Which of the films with (010) faces has the ionisation energy we want

The question is which of 16 films with (010) faces has an ionisation energy of 5.683 eV, within 0.200 eV. I calculated the ionisation energy for one candidate at a time, with LAK in VASP. The geometries come from an earlier relaxation with r2SCAN. That is not the method behind the values here.

Here is the band gap of each candidate, taken from earlier calculations.

```json
[
  {"candidate": "HfO2(010)", "crystal structure": "P2_1/c", "film": "5.2 Å", "band gap (eV)": 2.17},
  {"candidate": "B4PN3(010)", "crystal structure": "Cm", "film": "6.8 Å", "band gap (eV)": 1.84},
  {"candidate": "RbO(010)", "crystal structure": "Immm", "film": "11.9 Å", "band gap (eV)": 1.54},
  {"candidate": "BiSI(010)", "crystal structure": "Pnma", "film": "8.3 Å", "band gap (eV)": 2.50},
  {"candidate": "SiGeO4(010)", "crystal structure": "Pc", "film": "21.2 Å", "band gap (eV)": 3.48},
  {"candidate": "Sr3P4(010)", "crystal structure": "Fdd2", "film": "12.9 Å", "band gap (eV)": 1.28},
  {"candidate": "HgP4(010)", "crystal structure": "P2_1/c", "film": "15.6 Å", "band gap (eV)": 0.90},
  {"candidate": "Cd3Te2Se(010)", "crystal structure": "Imm2", "film": "6.7 Å", "band gap (eV)": 1.86},
  {"candidate": "Mg5ZnO6(010)", "crystal structure": "Cmmm", "film": "6.3 Å", "band gap (eV)": 2.80},
  {"candidate": "ZrHfO4(010)", "crystal structure": "Pmmn", "film": "7.1 Å", "band gap (eV)": 4.09},
  {"candidate": "AlAgO2(010)", "crystal structure": "Pna2_1", "film": "3.4 Å", "band gap (eV)": 1.94},
  {"candidate": "SnSiO4(010)", "crystal structure": "Cmmm", "film": "16.1 Å", "band gap (eV)": 2.34},
  {"candidate": "OsP2(010)", "crystal structure": "Pnnm", "film": "14.7 Å", "band gap (eV)": 0.85},
  {"candidate": "ScAl5N6(010)", "crystal structure": "C2/m", "film": "13.2 Å", "band gap (eV)": 1.38},
  {"candidate": "CdSb(010)", "crystal structure": "Pbca", "film": "12.4 Å", "band gap (eV)": 0.82},
  {"candidate": "ZnBeHgTe3(010)", "crystal structure": "Cm", "film": "8.5 Å", "band gap (eV)": 1.98}
]
```

For films with (010) faces, earlier results link the two properties. Those with a larger band gap mostly have a higher ionisation energy. I picked candidates on that basis. The search began with AlAgO2(010). That gives 6.333 eV. The result is above the target. I moved to a crystal with a smaller band gap, RbO(010) with 1.54 eV. It comes out at 2.773 eV. A straight line through the last two points suggests a band gap of about 1.87 eV. So I took Cd3Te2Se(010), at 1.86 eV, the closest remaining match. That gives 5.618 eV. So this is the crystal that meets 5.683 eV.